For La2AlAs3 (P-6m2), the pressure is sought that gives a volume per atom of 26.256 Å³, with a tolerance of 0.040 Å³. All runs use PBE in CP2K 2026.2. Only the settings 0, 0.5, 1, 1.5 and 2 GPa are available for the calculations.

The first run is made at 0 GPa and gives 26.700 Å³. At this stage the result is too high, and pressure lowers the volume per atom. Setting 0.5 GPa is therefore run next. It gives 26.481 Å³.

Drawing a straight line through the two latest results puts the target near 1.01 GPa, so the next run is at 1 GPa. It gives 26.280 Å³. The value is within the tolerance, which ends the search after three runs.

For reference, the complete set of runs is given below in the order of execution.

```
pressure (GPa)  volume per atom (Å³)
0                             26.700
0.5                           26.481
1                             26.280
```